We want to know the strain along [010] under uniaxial stress at which BaSrHfSnO6 (Pmmm) has a transverse strain of 0.20 %, to within 0.04 %. The runs below were done with r2SCAN in VASP. Keep in mind that runs exist for -1.6, -0.8, +0.8 and +1.6 % only.

We start at -1.6 %, which gives 0.41 %. At this point the result is too high. It is known that a crystal that is stretched in one direction usually shrinks across it. The search therefore continues with +0.8 %, and the value becomes -0.20 %. Drawing a straight line through the last two results, we expect the target at about -0.77 %. The run at -0.8 %, the nearest setting we can use, gives 0.20 %. That is close enough to the target of 0.20 %, and the search ends after three runs.